Among 11 crystals that contain lead, which one has a formation energy of -0.43 eV/atom, within 0.10 eV/atom? r2SCAN calculations in VASP 6.6.1 are run for one candidate at a time.

The mean atomic mass is known for all candidates and is given here.

| candidate | mean atomic mass (u) |
|---|---|
| Nb6PbS16 (Amm2) | 56 |
| TlPbI3 (cubic perovskite) | 158 |
| Ag2PbO2 (I4_1/amd) | 91 |
| HfAg2PbO4 (P-6m2) | 83 |
| CoSnPb (Ima2) | 128 |
| GaPbBiTe4 (I-4m2) | 142 |
| PbCl2 (Pnma) | 93 |
| CaSn2PbO6 (Pmm2) | 58 |
| Hf2NbPb3O9 (P4/mmm) | 81 |
| ZrTiPb2O6 (Fm-3m) | 65 |
| Sn9Pb3O16 (C222) | 69 |

The choice follows a trend seen in earlier results for crystals that contain lead. There, a higher mean atomic mass mostly means a higher formation energy. The search starts with Sn9Pb3O16. The result is -1.31 eV/atom. That is too low. So the next candidate has a higher mean atomic mass: Ag2PbO2, with 91 u. It gives -0.49 eV/atom. This is the crystal searched for. The search ends.